## Screening of crystals that contain molybdenum for a specified formation energy

Among 13 crystals that contain molybdenum, a crystal with a formation energy of -0.38 eV/atom, within 0.05 eV/atom, was sought by calculating the formation energy of one candidate after another with r2SCAN+rVV10 in VASP 6.6.1. The candidates and their mean nearest-neighbour distance, as known from earlier calculations, are set out below.

```
candidate	mean nearest-neighbour distance (Å)
Hg2MoO4 (C2/c)	1.91
MoSnTe4 (P3m1)	2.84
PdMoSe4 (P2/m)	2.53
TaNbMo (P3m1)	2.76
ZrMoTe2Se2 (Pm)	2.66
Ta2Mo2Te7Se (Pm)	2.72
MoSnTeSe3 (P3m1)	2.74
Mo4Te5Se3 (Cm)	2.62
TiMoN2 (Imm2)	2.15
W3MoTe8 (P-6m2)	2.73
PtMoS4 (C2/m)	2.41
NbMoTeSe3 (P3m1)	2.60
WMoTeSeS2 (P3m1)	2.49
```

For crystals that contain molybdenum, earlier calculations indicate that the formation energy is mostly higher where the mean nearest-neighbour distance is larger. The search made use of this.

Starting with Mo4Te5Se3, the calculation gives a formation energy of -0.45 eV/atom.

The result lies below the target, and the search moves to a larger mean nearest-neighbour distance. For Ta2Mo2Te7Se (2.72 Å) the calculation yields -0.39 eV/atom.

Its result meets the target of -0.38 eV/atom within the tolerance, which identifies it as the crystal sought.